Target: a volume per atom of 11.567 Å³ for YGaInN3 (C2/m), within 0.040 Å³. Parameter: pressure. Method: PBEsol in VASP. Runs are limited to 0, 3, 6 and 12 GPa.

The first run, at 0 GPa, gives 12.308 Å³.

Given that the present value is too high and that pressure lowers the volume per atom, the appropriate next setting is 3 GPa. It gives 12.104 Å³.

A straight line through the last two points meets the target at about 10.9 GPa, so the next run is at 12 GPa, the nearest available setting. It gives 11.585 Å³.

The deviation from the target is within the tolerance, which ends the search.